This search runs through 8 crystals of space group R-3m, one calculation at a time, until one has a mean nearest-neighbour distance of 2.0015 Å, within 0.0200 Å. All calculations use revPBE in VASP.

To guide the choice, the table below gives the mean atomic mass of each candidate, which is known in advance.

```
candidate   mean atomic mass (u)
Ta2SiC                       100
Si3Pb3N8                      58
Zr3Si3N8                      34
Nb2SiC                        56
V2SiC                         35
ZrSi3Ge2N8                    31
TiSnC2                        48
SiGe                          50
```

Among crystals of space group R-3m, a higher mean atomic mass has mostly gone together with a larger mean nearest-neighbour distance in earlier results, and the search makes use of this. For SiGe, tried first, the mean nearest-neighbour distance is 2.4326 Å. The last result lies above the target, which calls for a lower mean atomic mass. The candidate ZrSi3Ge2N8, at 31 u, yields 1.9225 Å. Following a straight line through the latest pair of results gives a mean atomic mass of about 34 u. At 34 u, Zr3Si3N8 is the closest candidate left, and it gives 1.9929 Å. The value now falls within the accepted range around the target, so this is the crystal the search was after.